Using VASP 6.6.1 with PBEsol, candidates from 11 crystals of three elements are calculated one by one until one has a longitudinal speed of sound of 3.909 km/s within 0.200 km/s. Known values of the mean nearest-neighbour distance, from earlier calculations, for each candidate:

```
candidate  structure  mean nearest-neighbour distance (Å)
SrMg2Bi2       P-3m1                               3.0250
MgGeS3           R-3                               2.4099
GaAlP2          P3m1                               2.3592
Ti2NiW        P4/mmm                               2.6449
SrCd2As2       P-3m1                               2.7971
NaAsSe2          R3m                               2.7728
Al2SbAs          R3m                               2.5185
GaIn3P4         Pmm2                               2.4523
TiTa2B6         R-3m                               1.9711
Al3InP4        I-42m                               2.3873
YAlO3            R32                               2.0068
```

For crystals of three elements, a larger mean nearest-neighbour distance has mostly gone with a lower longitudinal speed of sound in earlier results. The choice is guided by that.

1. Starting with MgGeS3 gives 5.983 km/s.
2. With the value too high, SrCd2As2 is tried next for its larger mean nearest-neighbour distance of 2.7971 Å. Result: 3.903 km/s.

The search ends here, after two runs: this crystal meets the target, 3.909 km/s.